A search of crystals of four elements for a chosen effective electron mass

Which of 13 crystals of four elements comes to an effective electron mass of 0.31 mₑ, give or take 0.02 mₑ? To find out, PBEsol calculations in FLEUR are run for one candidate at a time.

Values of the band gap from earlier calculations are available for all candidates and are shown below.

```
candidate           band gap (eV)
Ga2In2AsP3 (Pm)              0.56
ScAlCu2O4 (P-3m1)            1.87
LiTa2AgO6 (R32)              1.96
ScAl2GaN4 (P-42m)            2.95
NaHf2BiO6 (P4/mmm)           1.99
Sc2AlInN4 (P-4m2)            1.75
YAl2InN4 (P-42m)             1.32
Li3Al2GaO6 (C2/m)            5.16
LuTaGe2O6 (Fm-3m)            1.18
Sc2AlIn2N5 (R3m)             0.94
Be3CdSe3S (R3m)              2.53
Ca2TiSnO6 (P4/mmm)           1.82
CsKCdSe2 (P-4m2)             0.86
```

Earlier results for crystals of four elements show that those with a larger band gap mostly have a larger effective electron mass, and this guides the choice of candidates. First to be calculated is Ca2TiSnO6, which comes out at 0.63 mₑ. To bring the result down, a crystal with a smaller band gap is needed, and Ga2In2AsP3, with a band gap of 0.56 eV, gives 0.06 mₑ. A linear estimate through the previous two points places the target at a band gap near 1.11 eV. Of the untried candidates, LuTaGe2O6 with 1.18 eV lies closest and comes out at 0.27 mₑ. Following a straight line through the last two results, the target should lie at a band gap of about 1.30 eV. The nearest candidate still available is YAl2InN4, with 1.32 eV, and it gives 0.22 mₑ. For YAl2InN4 the result departed from the target against expectation, showing that the band gap is only part of the picture. The search carries on from here. Since the result lies below the target, the next candidate should have a larger band gap. The crystal Sc2AlInN4, with 1.75 eV, gives 0.31 mₑ. This result lies within the tolerance, and the crystal is the one sought.